## Which biaxial strain in the (11-20) plane gives the wanted minimum optical phonon frequency for AlCuO2 (P6_3/mmc)

Question: at which biaxial strain in the (11-20) plane does the minimum optical phonon frequency of AlCuO2 (P6_3/mmc) come to 67.94 cm⁻¹, within 2.00 cm⁻¹? I answer it with PBEsol calculations in the unnamed plane-wave code. My choice is limited to -3.6, -2.4, -1.2 and 0 %.

I start at -2.4 %. It gives 57.87 cm⁻¹. Too low. One run does not show which way to go, so I try -1.2 %. It gives 67.75 cm⁻¹. That meets the target of 67.94 cm⁻¹, and I end the search.